# Locating a required elastic constant C44 among crystals of space group Im-3m

Calculations with PET-OMAD-S in UPET are used to find which of 10 crystals of space group Im-3m has an elastic constant C44 of 48 GPa to within 2 GPa, treating one candidate at a time.

For each candidate, the formation energy has already been calculated. The values are as follows.

```
candidate,formation energy (eV/atom)
Ta5In3,0.28
Zr4Pt7Ge6,-0.79
Ta3In5,0.43
AgSe3,-0.01
NbAu7,0.13
AgTe3,-0.02
Pt3Sn7,-0.34
Cd7Pt3,-0.19
Zn7Pt3,-0.25
Nb7Au,-0.04
```

For crystals of space group Im-3m, the elastic constant C44 is mostly higher where the formation energy is higher, according to earlier results. This relation informs the selection.

Beginning with Ta5In3, the calculation yields an elastic constant C44 of 101 GPa. Since the value exceeds the target, the next candidate should have a lower formation energy. The calculation for Zn7Pt3, whose formation energy is -0.25 eV/atom, gives 4 GPa. On a linear estimate from the last two results, the target corresponds to a formation energy of about -0.01 eV/atom. The nearest remaining candidate is AgSe3, with -0.01 eV/atom. It gives 10 GPa. Since the value falls short of the target, the next candidate should have a higher formation energy. The calculation for NbAu7, whose formation energy is 0.13 eV/atom, gives 49 GPa. The crystal thus meets the target of 48 GPa, and the search concludes.